The question is which pressure gives ZrHf2O6 (Immm) a lattice parameter c of 10.6760 Å, to within 0.0060 Å. I answered it with r2SCAN calculations in VASP. Runs are only available at 0, 3, 6 and 9 GPa.

I started at 6 GPa and got 10.6424 Å. Pressure usually shortens the lattice parameters. With the current value too low, that points to 3 GPa, and the run there gives 10.6792 Å. That is within the tolerance, so the search stops here. An interpolation between the runs puts exactly 10.6760 Å at about 3.26 GPa.